## Locating the thickness of a film with (001) faces at which Ga3Fe (P4_2/mnm) attains a required mean nearest-neighbour distance

This section describes a search for the thickness of a film with (001) faces at which the calculated mean nearest-neighbour distance of Ga3Fe (P4_2/mnm) equals 2.4202 Å within 0.0006 Å. All runs used PET-OMat-S as implemented in UPET 0.3.1. Runs are available at 6.6, 9.8, 13.1 and 16.4 Å and at no other settings.

The first run, at 13.1 Å, gives 2.4066 Å. The value falls short of the target. To establish the direction of change, we ran a second calculation at 16.4 Å, which yields 2.4014 Å. This moves away from the target. Going in the opposite direction to 6.6 Å yields 2.4199 Å. As this falls within the tolerance, the search stops, having taken three runs in total.